## Locating a chosen band gap among crystals that contain silicon

Calculations with PW91, carried out in PySCF 2.15.1 for one candidate after another, are used to find which of 11 crystals that contain silicon has a band gap of 4.056 eV within 0.200 eV. The crystal structures had been relaxed beforehand with PBE.

Already available for all candidates is the mean atomic mass, listed in the following table.

| candidate | mean atomic mass (u) |
|---|---|
| ZrSiO4 (I4_1/amd) | 30.55 |
| SiSn (C2/c) | 73.40 |
| Si6Ge9Sn (P3m1) | 58.81 |
| SiGe7 (P-43m) | 67.06 |
| WMoSi3Ge (Amm2) | 72.78 |
| Si2CSO (Cc) | 23.25 |
| Si3N4 (I-43d) | 20.04 |
| Si16Ge2SnPb (Pm) | 46.03 |
| SiGe3 (P-4m2) | 61.49 |
| Si5Ge3 (P-43m) | 44.79 |
| LaPt2SiGe (P4/nmm) | 125.96 |

For crystals that contain silicon, earlier results link a higher mean atomic mass to a smaller band gap in most cases. The choice of the next candidate follows this rule. Calculated first, Si2CSO has a band gap of 2.663 eV. Being too low, the value points to a lower mean atomic mass. Accordingly, Si3N4 (20.04 u) is calculated next, giving 4.036 eV. This crystal is the one sought, and the search ends after two runs.